For Nb2N (P-31m), the share of N replaced by C is sought at which the volume per atom comes to 13.647 Å³, with a tolerance of 0.040 Å³. Each run is a PBEsol calculation in VASP. Calculations are available only at 0, 33.3, 66.7 and 100 %.

At 100 %, the starting point, the value is 13.727 Å³. A value that is too high at the extreme setting of the range leaves only one direction open. The search continued with 33.3 % and obtained 13.323 Å³. Since the results at 33.3 % and 100 % bracket the target, 66.7 % is chosen next. The value there is 13.534 Å³. The neighbouring settings 66.7 % and 100 % give results on either side of 13.647 Å³, both outside the tolerance. No setting in the search satisfies it. The best available is 100 %, with 13.727 Å³, while a linear estimate puts the target at about 86 %.

For reference, the runs described above are listed below in the sequence in which they were made.

| share replaced (%) | volume per atom (Å³) |
|---|---|
| 100 | 13.727 |
| 33.3 | 13.323 |
| 66.7 | 13.534 |